Looking through crystals that contain aluminium for the right density

This example shows how to search 12 crystals that contain aluminium for a density of 4.73 g/cm³, to within 0.20 g/cm³, by calculating the density of one candidate at a time with PBE in VASP. For every candidate we already know the mean atomic mass, as shown in the following table.

| candidate | mean atomic mass (u) |
|---|---|
| LuAlS3 (C2/m) | 59.6 |
| Al3B2As3P2 (R3m) | 38.9 |
| Mg2Al3GaO8 (C2/m) | 23.4 |
| MgAl10In (C2/m) | 34.1 |
| AlGaIn2Se6 (Cm) | 80.0 |
| Al3NiAg (P3m1) | 49.5 |
| TiAl3Ir2 (P-3m1) | 85.5 |
| Al3InN4 (C2/m) | 31.5 |
| TaNbAl2O8 (P2) | 38.0 |
| La2AlAg5 (R-3m) | 105.5 |
| AlGa3InAs5 (Imm2) | 72.6 |
| AlGaS3 (C2/m) | 38.6 |

A helpful pattern from earlier results on crystals that contain aluminium is that a higher mean atomic mass usually comes with a higher density. We follow it when choosing.

Our first calculation is for MgAl10In, and it gives 3.18 g/cm³. We are below the target, so we go to LuAlS3, whose mean atomic mass is higher at 59.6 u. This gives 4.70 g/cm³. LuAlS3 meets the target with 4.70 g/cm³.